Which of the 10 crystals of four elements has a minimum direct gap of 1.7 eV, give or take 0.1 eV? I checked one candidate at a time with LDA calculations in CP2K 2026.2.

The table below collects the volume per atom of the candidates from earlier calculations.

```
candidate            volume per atom (Å³)
ScAl2InN4 (P3m1)                    12.33
Ga4SbAsP2 (Cm)                      22.17
Zn2HgSeS2 (P3m1)                    21.66
GaBAsP (R3m)                        16.42
Ti2ZnCdO6 (R3)                      10.66
In4TeSe2S (P3m1)                    28.83
Cs2Ga2Br3Cl3 (Fmm2)                 28.57
Al2B4P3N3 (Amm2)                    13.28
RbKGe2O3 (R-3m)                     18.54
Al2GaBN4 (Pmm2)                      9.20
```

The guide here was a trend from earlier results for crystals of four elements, in which a larger volume per atom mostly comes with a smaller minimum direct gap.

Zn2HgSeS2 came first and gave 0.5 eV.

Too low, so I picked Al2B4P3N3, whose volume per atom of 13.28 Å³ is smaller. Its result was 1.2 eV.

Since the result was too low, I moved to a crystal with a smaller volume per atom, Al2GaBN4 (9.20 Å³), and got 3.0 eV.

A straight line through the last two results puts the target at a volume per atom of about 12.15 Å³. Of the candidates left, ScAl2InN4 comes nearest (12.33 Å³), and it gave 1.7 eV.

Since this is within the tolerance, this crystal is the answer, found after four runs.